The question is which pressure gives Ba2TiSnO6 (P4/mmm) a lattice parameter c of 7.962 Å, with a tolerance of 0.010 Å. PBE calculations in VASP settle it. The available settings are 0, 4, 8 and 16 GPa. No other setting can be run.

First, 0 GPa: the run gives 8.197 Å. It is known that pressure usually shortens the lattice parameters. Because the current value is too high, the next run used 8 GPa and obtained 8.068 Å.

A straight line through the last two runs reaches the target at about 14.6 GPa. The nearest available setting, 16 GPa, gives 7.964 Å. This is within the tolerance. The search is complete after three runs.